## Adjusting the biaxial strain in the (11-20) plane to obtain a given band gap in NaRhO2 (R-3m)

The aim here is to find the biaxial strain in the (11-20) plane that gives NaRhO2 (R-3m) a band gap of 0.988 eV within 0.010 eV. All calculations were done with PBEsol in FLEUR MaX-R8.1. Only 0, +1, +2 and +3 % can be used as settings.

Starting at +1 %, I obtain 1.118 eV. Because the result is too high and a single point gives no direction, the next run was at +3 %. It yields 0.982 eV. The value is within the tolerance, so the search was complete after two runs. Interpolated between the calculated points, the setting for exactly 0.988 eV is roughly +2.91 %.